Searching crystals that contain tantalum for a wanted density

Which of 13 crystals that contain tantalum has a density of 8.29 g/cm³, within 0.20 g/cm³? We calculate the density for one candidate at a time. Each run uses PBE+D3(BJ) in VASP. The mean atomic mass is already known for each candidate. The table lists it.

```
candidate	mean atomic mass (u)
TaNbV2Se10 (Cm)	83.2
Ta4NiS8 (P-3m1)	79.9
TaW3Te2Se6 (Pmm2)	121.8
TaNb2Se6 (C2/m)	93.4
HfTa2MoSe8 (P3m1)	105.7
Zr2TaSnSe3S5 (P3m1)	73.3
Ta3SnS8 (Imm2)	76.5
TaPt3Se2S6 (P2/m)	93.0
ScTaSb2Cl2 (P2/m)	90.1
TaGaCl8 (P2)	53.4
TaMo2SnSe8 (P-6m2)	93.6
TaReW2Se8 (Pmm2)	113.9
TaNbMo2S8 (Imm2)	60.2
```

For crystals that contain tantalum, earlier results link two properties. A higher mean atomic mass mostly comes with a higher density. We pick candidates with this in mind.

Ta4NiS8 is calculated first. Its density is 7.75 g/cm³.

We are below the target. Next is TaNbV2Se10, with a higher mean atomic mass of 83.2 u. Its result is 5.07 g/cm³.

Here the rule of thumb does not hold. The result for TaNbV2Se10 went the wrong way. The mean atomic mass is not the only thing that counts. We try further candidates. We are below the target. Next is TaW3Te2Se6, with a higher mean atomic mass of 121.8 u. Its result is 9.47 g/cm³.

Draw a straight line through the last two points. It meets the target at a mean atomic mass of about 111.4 u. We take TaReW2Se8, with 113.9 u, which gives 9.55 g/cm³.

With TaReW2Se8, the result moved in the wrong direction. The rule of thumb failed here. Other factors besides the mean atomic mass must matter. The search goes on. We are above the target. Next is HfTa2MoSe8, with a lower mean atomic mass of 105.7 u. Its result is 8.11 g/cm³.

This crystal meets the tolerance. The search ends after five runs.